At which strain along [010] under uniaxial stress does ZrHfTi2Si4 (Pm) attain a density of 6.17 g/cm³, within 0.01 g/cm³? PBEsol calculations in VASP 6.6.1 address this. We considered exclusively the values -1.5, 0, +1.5 and +3 %.

Starting from -1.5 %, the result is 6.29 g/cm³. Because stretching a crystal usually lowers its density, a result that is too high points to 0 % as the next setting. This run gives 6.25 g/cm³. Following a straight line through the latest pair of runs points to roughly +3.0 %. The calculation at +3 % returns 6.17 g/cm³. With 6.17 g/cm³ at +3 %, the target of 6.17 g/cm³ is reached in three runs.